The question is which of 14 sulfur-doped crystals has a change in volume per atom equal to 5.44 % to within 0.20 %. Candidates are calculated one after another with PBE, using Quantum ESPRESSO. The distance to the site's neighbours of each candidate, known from earlier calculations, is listed below.

| candidate | crystal structure | defect | mean distance to neighbours (Å) |
|---|---|---|---|
| ScAl2In3N6 | P3m1 | S-doped, cell of 48 atoms | 2.42 |
| ZrHf2C3 | Immm | S-doped, cell of 30 atoms | 2.50 |
| TiN | rock salt | S-doped, cell of 32 atoms | 2.34 |
| Ti4CN3 | P4/mmm | S-doped, cell of 32 atoms | 2.34 |
| Mo4BP2C | P-3m1 | S-doped, cell of 32 atoms | 2.64 |
| Sc2InN3 | P-3m1 | S-doped, cell of 24 atoms | 2.48 |
| AlN | P6_3/mmc | S-doped, cell of 32 atoms | 2.30 |
| Hf3TiC2N2 | P4mm | S-doped, cell of 32 atoms | 2.48 |
| ZrTiO4 | Pmc2_1 | S-doped, cell of 24 atoms | 2.46 |
| WMoN2 | P3m1 | S-doped, cell of 32 atoms | 2.32 |
| LaCl3 | P6_3/m | S-doped, cell of 24 atoms | 3.30 |
| Ga6SbAs2P3 | P3m1 | S-doped, cell of 36 atoms | 2.51 |
| Ga2PN | P-4m2 | S-doped, cell of 32 atoms | 2.47 |
| RbCl | R-3m | S-doped, +1% biaxial strain in the (111) plane, cell of 32 atoms | 3.50 |

Selection rule, valid for sulfur-doped crystals: a larger distance to the site's neighbours mostly indicates a smaller change in volume per atom, according to earlier results.

1. Run 1, S-doped Sc2InN3: 4.48 %.
2. Since the value falls short of the target, the search moves to a smaller distance to the site's neighbours. S-doped WMoN2, at 2.32 Å, gives 2.77 %.
3. Contrary to the guiding assumption, S-doped WMoN2 gives a value further from the target. Distance to the site's neighbours alone does not account for the result. Further candidates are calculated. To raise the result, S-doped AlN is chosen, whose distance to the site's neighbours is smaller (2.30 Å). Its value is 5.34 %.

This is the crystal that was looked for. No further candidates are examined.